A search among crystals of three elements for a chosen maximum zone-centre phonon frequency without LO shift

The task is to identify, from 9 crystals of three elements, a crystal whose maximum zone-centre phonon frequency without LO shift equals 365.7 cm⁻¹ within 10.0 cm⁻¹. I proceed candidate by candidate, calculating the maximum zone-centre phonon frequency without LO shift with PBEsol+D3(BJ) in SIESTA 5.4.2. The following table summarises the volume per atom of each candidate, taken from calculations carried out earlier.

| candidate | structure | volume per atom (Å³) |
|---|---|---|
| Li4SO | P-43m | 16.730 |
| In2PBr | Pmn2_1 | 25.352 |
| ZnSnO2 | P2_1/m | 14.376 |
| Ca2BrCl3 | P-6m2 | 33.330 |
| Ga2TeSe | R3m | 26.092 |
| Al3Sb2As | I-4m2 | 26.621 |
| CdSnO3 | R32 | 12.904 |
| KMgP | P4/nmm | 23.268 |
| Mg5ZnTe6 | P-31m | 24.828 |

For crystals of three elements, previous results indicate that the maximum zone-centre phonon frequency without LO shift is mostly lower when the volume per atom is larger. This tells me which candidate to take next.

1. The first candidate is Ca2BrCl3, with a maximum zone-centre phonon frequency without LO shift of 304.9 cm⁻¹.
2. Too low. The next choice is therefore Al3Sb2As, with a smaller volume per atom of 26.621 Å³. Its result is 364.0 cm⁻¹.

This crystal is the one sought, and two runs were enough to find it.